The ionisation energy of films with (11-20) faces and the search for a given value

I searched 12 films with (11-20) faces for an ionisation energy of 5.8 eV, allowing 0.1 eV. The calculations were made with PBEsol in VASP 6.6.1, one candidate after another.

The following table gives the band gap of the candidates, taken from earlier calculations.

| candidate | crystal structure | film | band gap (eV) |
|---|---|---|---|
| Hf2AgN3(11-20) | R-3m | 6.5 Å | 1.66 |
| GaAlN2(11-20) | R3m | 6.3 Å | 2.03 |
| CaZn2SbAs(11-20) | P3m1 | 6.4 Å | 0.59 |
| Al3In2As3P2(11-20) | R3m | 4.1 Å | 1.84 |
| Ga2InBiSb2(11-20) | P3m1 | 4.5 Å | 0.87 |
| ZnCdHgS3(11-20) | P3m1 | 6.0 Å | 1.57 |
| Zn3Cd2S5(11-20) | R3m | 7.8 Å | 2.19 |
| In5SbAs4(11-20) | R3m | 6.6 Å | 0.32 |
| ScAlTeC(11-20) | R3m | 7.6 Å | 0.66 |
| HgZnTe2(11-20) | P3m1 | 6.7 Å | 1.55 |
| Na4HgP2(11-20) | R-3m | 9.9 Å | 0.81 |
| RbAsF6(11-20) | R-3 | 11.4 Å | 5.19 |

Earlier results for films with (11-20) faces show that those with a larger band gap mostly have a higher ionisation energy. I used this to guide the choice of candidates. The first candidate was CaZn2SbAs(11-20), for which the ionisation energy came out as 4.1 eV. The result being too low, the next candidate was GaAlN2(11-20), which has a larger band gap (2.03 eV). It gave 5.8 eV. This is the crystal I was looking for, so the search ends here.